Among 11 crystals that contain silver, the one with a longitudinal speed of sound of 3.629 km/s, within 0.100 km/s, is sought. The longitudinal speed of sound is calculated for one candidate at a time with PET-MAD-S 1.6+D3(BJ) in UPET.

The candidates are listed below together with their mean nearest-neighbour distance, taken from earlier calculations.

| candidate | mean nearest-neighbour distance (Å) |
|---|---|
| Li2NbAgS4 (P-42m) | 2.3737 |
| NaAgCl2 (P4/mmm) | 2.7712 |
| TaAgO3 (Fd-3m) | 2.1017 |
| AlGaAg2Se4 (I-4) | 2.4537 |
| Ga2CuAgTe3Se (Pc) | 2.5047 |
| AgSbO3 (Fd-3m) | 2.0893 |
| LiAgH2 (Pmn2_1) | 1.8523 |
| In2Ag2Te3Se (C2) | 2.6831 |
| AgPO3 (Fd-3m) | 1.8477 |
| AgNbO3 (Fd-3m) | 2.1035 |
| La6Ag2SiGeS14 (P3) | 2.4727 |

Earlier results for crystals that contain silver show that those with a larger mean nearest-neighbour distance mostly have a lower longitudinal speed of sound. This was used to guide the choice of candidates.

The search is started with AlGaAg2Se4, which gives 3.837 km/s. Since the value is too high, the search moves to a larger mean nearest-neighbour distance. For La6Ag2SiGeS14, with 2.4727 Å, 4.673 km/s is obtained. Contrary to the expected trend, the value for La6Ag2SiGeS14 lies further from the target. This shows that the mean nearest-neighbour distance is not the only relevant factor, and further candidates are calculated. A crystal with a larger mean nearest-neighbour distance is required because the result lies above the target. In2Ag2Te3Se, with a mean nearest-neighbour distance of 2.6831 Å, is calculated next and gives 3.165 km/s. With the result below the target, Ga2CuAgTe3Se is selected next for its smaller mean nearest-neighbour distance of 2.5047 Å. This yields 3.573 km/s. This is within the tolerance of the target, 3.629 km/s, and this crystal is therefore identified as the one sought. The search ended after four runs.